Which of 12 films with (110) faces has an ionisation energy of 5.1 eV, within 0.1 eV? We answer this by calculating the ionisation energy with PBE in the unnamed plane-wave code, one candidate after the other. Earlier calculations have already provided the band gap of these candidates. They are listed here.

| candidate | crystal structure | film | band gap (eV) |
|---|---|---|---|
| ZnTe(110) | zinc blende | 10.9 Å | 1.61 |
| RbAu(110) | CsCl type | 14.8 Å | 0.73 |
| Ba2YNbO6(110) | Fm-3m | 9.0 Å | 2.36 |
| CsAu(110) | CsCl type | 12.4 Å | 1.46 |
| HfVO4(110) | I4_1md | 4.7 Å | 0.20 |
| In2PN(110) | – | 8 Å, N at the surface | 0.21 |
| BeS(110) | zinc blende | 8.6 Å | 2.71 |
| HgSe(110) | zinc blende | 4.4 Å | 1.11 |
| SiC(110) | zinc blende | 13.9 Å, H-capped | 1.68 |
| Cs2YAgF6(110) | Fm-3m | 6.6 Å | 3.06 |
| Cs2TlMoF6(110) | Fm-3m | 10.1 Å | 0.69 |
| InAgSe2(110) | I-42d | 13.1 Å | 0.75 |

The search is guided by a trend seen in earlier results for films with (110) faces. Those with a larger band gap mostly also have a higher ionisation energy.

We start with CsAu(110), which gives 3.8 eV.

The target lies above this result, so the search continues with BeS(110), which has a larger band gap of 2.71 eV. It yields 6.5 eV.

A straight line through the last two results puts the target at a band gap of about 2.06 eV. Of the candidates left, Ba2YNbO6(110) comes nearest (2.36 eV), and it gives 5.3 eV.

The target lies below this result, so the search continues with SiC(110), which has a smaller band gap of 1.68 eV. It yields 5.1 eV.

Its result is within the tolerance, so the search stops here with this crystal as the answer.